Using HSE06@PBE in GPAW 26.7.0, we look for the biaxial strain in the (0001) plane that brings the minimum direct gap of MoSeS (R3m) to 2.382 eV, within 0.020 eV. For the structure relaxation, PBE+D3(BJ) was used, which is not the method behind the values shown here. You may choose only among -2, -1, 0, +1 and +2 %, since no other settings can be run.

At 0 %, the first run gives a value of 2.140 eV. The value is below the target. With only one run, the direction is not yet known, so we try +1 % next, which gives 2.011 eV. A linear estimate from the last two runs puts the target near -1.9 %. The nearest setting we can use is -2 %. It gives 2.370 eV. This meets the tolerance, and the search finishes.